**Locating the biaxial strain in the (010) plane at which W3MoSe2S6 (Imm2) attains a given minimum direct gap**

For W3MoSe2S6 (Imm2), the question is which biaxial strain in the (010) plane brings the minimum direct gap to 1.325 eV, within 0.010 eV. This is answered by calculations with GFN1-xTB in tblite 0.8.0. Runs are limited to -2, -1, 0, +1 and +2 %, and no intermediate settings are available.

The first run, at +1 %, gives 1.035 eV. This is too low, and a single run does not show which way to go, so a second run is made at +2 %. It gives 0.928 eV. A linear estimate from the last two results places the target near −1.7 %. We therefore run at −2 %, the closest available setting, and obtain 1.323 eV. The target value is thus reached within the tolerance, and the search ends at this point.